At which strain along [010] under uniaxial stress does the volume per atom of Al2Ga3InP6 (Pm) reach 21.73 Å³, within 0.01 Å³? Calculations with PBE in VASP answer this. Runs are available only at 0, +0.5, +1 and +1.5 %.

At +1 %, the first result is 21.81 Å³.

So far the value was too high. The next setting, +0.5 %, lies on the side indicated by the fact that stretching a crystal usually gives it more volume. Its result was 21.75 Å³.

The last step went the right way but not far enough, so the next run is at 0 %. It gives 21.69 Å³.

Settings 0 % and +0.5 % are neighbours, and the target of 21.73 Å³ lies between their results. Neither result falls within the tolerance. The closest is +0.5 %, with 21.75 Å³. A linear interpolation between the two reaches the target at about +0.33 %.